At which pressure does the lattice parameter a of Sc2Ga2InN5 (R3m) reach 3.118 Å, within 0.001 Å? I answer this with PBEsol calculations in VASP. I could only run the calculations at 0, 1.5, 3 and 6 GPa.

My first run is at 0 GPa and yields 3.132 Å. Because pressure usually shortens the lattice parameters and the current value is too high, the next setting to try is 1.5 GPa. It gives 3.125 Å. The last two runs, joined by a straight line, point to about 3.0 GPa. I take 3 GPa as the nearest setting and obtain 3.118 Å. This is within the tolerance, so I stopped after three runs.

The following table gives every run from the steps above, listed in the order I ran them.

| pressure (GPa) | a (Å) |
|---|---|
| 0 | 3.132 |
| 1.5 | 3.125 |
| 3 | 3.118 |